The question is which of 15 crystals that contain tellurium has a shear modulus of 36.7 GPa to within 0.9 GPa. The shear modulus is obtained candidate by candidate from PBEsol calculations in GPAW 26.7.0. From earlier calculations, the volume per atom of each candidate is already known, and the values are listed below.

| candidate | structure | volume per atom (Å³) |
|---|---|---|
| ScTe | NiAs type | 24.4 |
| Ag2SiTe3 | Cmc2_1 | 29.3 |
| CaAgTeF | P4/nmm | 20.1 |
| GeTe | NiAs type | 26.0 |
| Hg3Te2S | I-4m2 | 31.4 |
| CdPb2Te2S | P-3m1 | 28.3 |
| Mg2HgTe2Se | P3m1 | 31.2 |
| Ge2SnTe3 | P3m1 | 27.7 |
| Sr2ZnTeO6 | Fm-3m | 12.5 |
| Cd2HgTe2S | Imm2 | 30.8 |
| HgTe | wurtzite | 34.5 |
| Cu2HgSiTe3S | Cm | 25.0 |
| Na2Ag2TeSe | P4mm | 23.0 |
| Cs2Te | P6_3/mmc | 46.0 |
| NaAuTe | P6_3/mmc | 26.1 |

Among crystals that contain tellurium, a larger volume per atom has mostly gone together with a lower shear modulus in earlier results. This trend, which we apply only within crystals that contain tellurium, guides our choice.

The first candidate is HgTe, whose shear modulus comes out at 13.8 GPa. The result is too low, so we pick ScTe, which has a smaller volume per atom of 24.4 Å³. Its calculation gives 36.3 GPa. The search is thus finished after two runs, since this crystal is the one we set out to find.